Which of the 13 crystals of three elements has a transverse speed of sound of 2.284 km/s, give or take 0.100 km/s? I checked one candidate at a time with MACE-MPA-0 calculations in MACE. For each candidate, the mean nearest-neighbour distance is known from previous calculations:

| candidate | structure | mean nearest-neighbour distance (Å) |
|---|---|---|
| Ti5NbN6 | C2/m | 2.097 |
| ZrTi5N6 | C2/m | 2.106 |
| CaZn6O7 | Imm2 | 2.021 |
| TiInO3 | R3c | 2.007 |
| CoPtMo6 | Pm-3 | 2.498 |
| Al6Co5Rh | P4/mmm | 2.484 |
| NaTa2O5 | Cmmm | 2.090 |
| Al2CoRu | Heusler | 2.540 |
| LaZnPt2 | P6_3/mmc | 2.785 |
| NbSn3S8 | R-3m | 2.546 |
| V2CrFe | Heusler | 2.505 |
| La2Br3Cl3 | P-6 | 3.021 |
| CoCuPt2 | P2/m | 2.659 |

Among crystals of three elements, a larger mean nearest-neighbour distance has mostly gone with a lower transverse speed of sound in earlier results. That steered which candidate I picked next.

ZrTi5N6 came first and gave 5.007 km/s.

The value was above the target. Going to a larger mean nearest-neighbour distance meant LaZnPt2, at 2.785 Å, which gave 1.768 km/s.

The last two results, joined by a straight line, point to a mean nearest-neighbour distance of about 2.677 Å. Among those left, CoCuPt2 is closest with 2.659 Å. Its result was 2.309 km/s.

That matches the target of 2.284 km/s, so the search among the crystals ended here after three runs.